## Thickness of a film with (110) faces and the density of states near the Fermi level of ScAg2 (I4/mmm)

The aim was to find the thickness of a film with (110) faces at which the density of states near the Fermi level of ScAg2 (I4/mmm) reached 0.88 states/eV per atom, within 0.01 states/eV per atom. Each run was an r2SCAN calculation in the unnamed plane-wave code. Before these calculations, all structures were relaxed with PBE. Only 5, 7.6, 10.1 and 12.6 Å were available as settings for the runs.

The first calculation was done at 7.6 Å and gave 0.75 states/eV per atom.

The result lay below the target, and a second point was needed to find the direction. At 12.6 Å the value was 0.61 states/eV per atom.

The last step went the wrong way, so the next run was at 5 Å, on the other side. It gave 0.88 states/eV per atom.

Since this lay within the tolerance, the search was complete.

The following table records every run described above, in order of execution.

| thickness (Å) | DOS within 0.2 eV of the Fermi level (states/eV per atom) |
|---|---|
| 7.6 | 0.75 |
| 12.6 | 0.61 |
| 5 | 0.88 |